Finding the pressure that gives ScAl2BiO6 (I-42m) a chosen density

For ScAl2BiO6 (I-42m) I look for the pressure at which the density comes to 6.90 g/cm³, within 0.02 g/cm³, using PBEsol calculations in GPAW. The runs I have available cover 0, 4, 8 and 16 GPa and nothing in between.

To start, I take 0 GPa and get 6.66 g/cm³. So far the result is too low, and I know that pressure raises the density. That points me to 8 GPa. It gives 6.91 g/cm³. The result lies within the tolerance of the target, so I am done after two runs.